We are looking for a crystal among 10 crystals of four elements whose shear modulus is 68 GPa to within 2 GPa. The shear modulus is calculated for one candidate after another, using SevenNet-0 in SevenNet. Before starting, it helps to look at the volume per atom of the candidates, which earlier calculations have already provided.

```
candidate            volume per atom (Å³)
Al4BSb2As3 (Imm2)                  23.343
Ba2TiRuO6 (Fm-3m)                  13.241
K2ZrZnSe4 (F-43m)                  43.699
Hf2TiP2O (I4/mmm)                  16.048
MgAlGaSe4 (I-4)                    26.127
Ba2SnPbO6 (P4/mmm)                 15.619
Th2SiGeTe2 (P4/mmm)                27.105
NbAlMoC (P-6m2)                    14.219
MnFe2NiPt2 (P4/mmm)                12.377
AlIn5As3N3 (Cm)                    20.750
```

For crystals of four elements, earlier results show that the volume per atom and the shear modulus mostly move in opposite directions, so that a larger volume per atom goes with a lower shear modulus. We used this trend to pick the next candidate.

1. First we calculate Ba2TiRuO6, which gives 72 GPa.
2. This is too high, so we next take a crystal with a larger volume per atom: Ba2SnPbO6, whose volume per atom is 15.619 Å³. It gives 69 GPa.

With this result the crystal meets the requirement, and the search stops.